At which biaxial strain in the (0001) plane does the minimum direct gap of Al2AsP (R3m) come to 1.906 eV, within 0.010 eV? This is determined here by calculations with PBE, carried out in VASP. Only the settings -1.5, -0.75, 0, +0.75 and +1.5 % were available for the runs.

The first run, at 0 %, gives 2.105 eV.

The value is above the target. Since one run alone does not indicate the direction, a second calculation follows at +1.5 %, yielding 1.903 eV.

The result lies within the tolerance, and the search is complete after two runs.

Interpolation between the calculated runs gives about +1.478 % as the setting for exactly 1.906 eV.